**Volume per atom of ZrTiW2Si4 (Pmm2) as a function of pressure**

For ZrTiW2Si4 (Pmm2), the pressure is varied until the volume per atom lies within 0.06 Å³ of 15.05 Å³. The volume per atom at each setting is calculated with PBE in VASP 6.6.1. Runs are available only at 0, 4, 8 and 16 GPa.

The first run, at 0 GPa, gives 15.74 Å³. The current value is too high, and pressure lowers the volume per atom. This points to 8 GPa as the next setting. It gives 15.03 Å³. The result matches the target of 15.05 Å³ within the tolerance, so the search stops after two runs. The exact target of 15.05 Å³ would lie near 7.77 GPa, judging by interpolation between runs.